To find where the maximum zone-centre phonon frequency without LO shift of InS (P-6m2) equals 300 cm⁻¹ within 1 cm⁻¹, we vary the biaxial strain in the (0001) plane and calculate each setting with PBE+D3(BJ) in GPAW 26.7.0. We compute this quantity only at -1.5, 0, +1.5 and +3 %.

Starting at 0 %, we obtain a value of 291 cm⁻¹. A second run at +1.5 % gives 282 cm⁻¹. It is needed because the first value is too low and one run does not show which way to move. The straight line through the two most recent points crosses the target at roughly -1.5 %. Running at -1.5 %, as close as the settings allow, gives 300 cm⁻¹. The result meets the tolerance, and no further runs are needed.

The table below lists all runs described above in the order in which we performed them.

```
strain (%)  max. phonon at Γ, no LO shift (cm⁻¹)
0                                            291
1.5                                          282
-1.5                                         300
```